**Density across crystals of space group Amm2 that contain nitrogen: a search for a target value**

We search among 11 crystals of space group Amm2 that contain nitrogen for one with a density of 6.13 g/cm³ within 0.20 g/cm³, computing one candidate at a time with GFN1-xTB in tblite.

We start from the mean atomic mass, which is known for all candidates:

```
candidate   mean atomic mass (u)
GaB5As2N4                     27
Al2Ga2As3N                    54
B6PN5                         14
B4AsP2N                       24
B6AsN5                        17
In4AsN3                       72
GaIn3AsN3                     66
AlB5P3N3                      18
ZrTi7N4                       40
GaB5PN5                       19
Ti3MoCN3                      37
```

For crystals of space group Amm2 that contain nitrogen, earlier results link a higher mean atomic mass with a higher density in most cases. The next choice relies on this. The first candidate is B4AsP2N, and its density comes out as 3.74 g/cm³. Since the result is too low, we go to a higher mean atomic mass: Al2Ga2As3N, at 54 u, gives 4.50 g/cm³. The result lies below the target. We move to a higher mean atomic mass and choose In4AsN3 (72 u), which yields 6.16 g/cm³. The result lies within the tolerance. We take this crystal as the answer and end the search.